Which share of Sb replaced by As gives Al2SbP (P-4m2) a lattice parameter a of 5.80 Å? The tolerance is 0.01 Å. Runs with PET-MAD-S 1.6 in UPET settle this. The permitted settings are 0, 33.3, 66.7 and 100 %. Runs at other settings are not possible.

The search starts at 66.7 %. The value there is 5.66 Å. This is too low. One run does not show which way to go. A second run at 33.3 % gives 5.73 Å. The value moved toward the target without reaching it. The next setting is 0 %. It yields 5.80 Å. This lies within the tolerance, and the search ends.